The biaxial strain in the (010) plane at which Si3Ge3N8 (C2) reaches a chosen mean nearest-neighbour distance

We look for the biaxial strain in the (010) plane that brings the mean nearest-neighbour distance of Si3Ge3N8 (C2) to 1.7786 Å, allowing a deviation of 0.0010 Å. The runs are PBE calculations carried out in VASP 6.6.1. Calculations are available only at -2.4, -1.2, 0, +1.2 and +2.4 %, so the answer has to be chosen from among these settings.

We begin at 0 % and obtain 1.7728 Å. The result up to now is too low. It is known that stretching a crystal usually moves its atoms apart, so the setting should be changed in that sense, and we therefore try +2.4 %, obtaining 1.7853 Å. Taking the last two runs as points on a straight line puts the target at roughly +1.1 %. Running at +1.2 %, as near to that as the settings allow, gives 1.7790 Å. This is within the tolerance, so the search ends here after three runs.

The table below lists every run described above, in the order in which it was carried out.

```
strain (%),mean nearest-neighbour distance (Å)
0,1.7728
2.4,1.7853
1.2,1.7790
```